**Which biaxial strain in the (010) plane gives Cu3Ag9Sn4 (Pm) the mean nearest-neighbour distance we want**

At what biaxial strain in the (010) plane does the mean nearest-neighbour distance of Cu3Ag9Sn4 (Pm) come to 2.72 Å (within 0.01 Å)? To find out, we ran PBEsol calculations in VASP. Runs can only be done at the following settings: -4.5, -3, -1.5 and 0 %.

At -1.5 %, the first calculation gives 2.78 Å. We know that stretching a crystal usually moves its atoms apart. With the current value too high, that points toward -3 %, which comes out at 2.75 Å. The last two runs, joined by a straight line, point to about -4.5 %. So we take -4.5 %, the closest available setting, which gives 2.72 Å. This is close enough to the target of 2.72 Å, which ends the search after three runs.